Sc3BN4 (Pm): setting lattice parameter a by pressure

Goal: find the pressure at which the lattice parameter a of Sc3BN4 (Pm) reaches 4.529 Å, within 0.002 Å. Calculations with PBEsol in GPAW. Only 0, 3, 6 and 9 GPa are open for calculation.

The first calculation, at 9 GPa, returns 4.507 Å.

Current result: too low. Because pressure usually shortens the lattice parameters, 3 GPa is the setting to try next. The run gives 4.530 Å.

This result is close enough to 4.529 Å, and the search ends.